This work finds, by CHGNet 0.3.0+D3(BJ) calculations with the chgnet package, the biaxial strain in the (001) plane for which the volume per atom of W3MoSe8 (Imm2) equals 19.861 Å³ to within 0.030 Å³. Runs are available at -1, -0.5, 0, +0.5 and +1 % and at no intermediate values.

We start at -1 % and obtain 19.729 Å³.
Physical reasoning sets the next step: stretching a crystal usually gives it more volume. As the value is too low, the search continues at -0.5 % and obtains 19.844 Å³.
This value is within the tolerance, and the search stops here after two runs.